A wanted band gap among crystals of space group C2/m

Goal: a band gap of 3.51 eV, with a tolerance of 0.20 eV. Candidates: 10 crystals of space group C2/m. Method: G0W0@PBEsol in VASP, one crystal per run. Structures come from an earlier relaxation with PBEsol. Candidates with their known mean atomic mass:

```
candidate    mean atomic mass (u)
Li4BrCl3                       27
Li2CdGeO4                      33
Ga2Si2O7                       28
Ta2ZnO6                        58
Cd2As2O7                       44
Ba2LaNbO6                      60
Cs2LiGaH4F2                    38
Rb2TeSe4                       88
Zn3CdF8                        38
Si2Ge                          43
```

In earlier results on crystals of space group C2/m, mean atomic masses and band gaps mostly move in opposite directions: a higher mean atomic mass, a smaller band gap. That guides the choice.

Cs2LiGaH4F2 comes first, with a band gap of 4.69 eV. Too high. A crystal with a higher mean atomic mass comes next: Cd2As2O7, at 44 u. It gives 3.53 eV. Done in two runs: this crystal is the one that was looked for.